I want to find which of 8 crystals of four elements has an effective electron mass of 0.689 mₑ, within 0.020 mₑ. I calculate the effective electron mass one candidate at a time with LDA in VASP 6.6.1. The geometries come from an earlier relaxation with PBE.

I list the minimum direct gap of each candidate here, as known from earlier calculations.

| candidate | minimum direct gap (eV) |
|---|---|
| ZrSiGeO6 (P2) | 4.33 |
| Li2MgSi2O6 (R-3) | 3.70 |
| La2YAlO6 (P4/mmm) | 1.77 |
| K2SnPbCl6 (P4/mmm) | 1.20 |
| Mg2SiSnN4 (I-4) | 2.31 |
| ZrSiN2O (Cm) | 2.62 |
| KNaPdH4 (I-4m2) | 2.14 |
| AlGa2In2P5 (R3m) | 0.71 |

In earlier results for crystals of four elements, the minimum direct gap and the effective electron mass mostly rise together, with a larger minimum direct gap usually meaning a larger effective electron mass. This guides my choice.

For AlGa2In2P5, the first candidate, I get 0.079 mₑ. That is too low, so I take a crystal with a larger minimum direct gap: ZrSiN2O, with 2.62 eV. It gives 1.125 mₑ. The last two results define a straight line that reaches the target at a minimum direct gap of about 1.82 eV. Of the candidates not yet calculated, La2YAlO6 (1.77 eV) is closest, and its result is 0.686 mₑ. This crystal meets the target within the tolerance, and I stopped after three runs.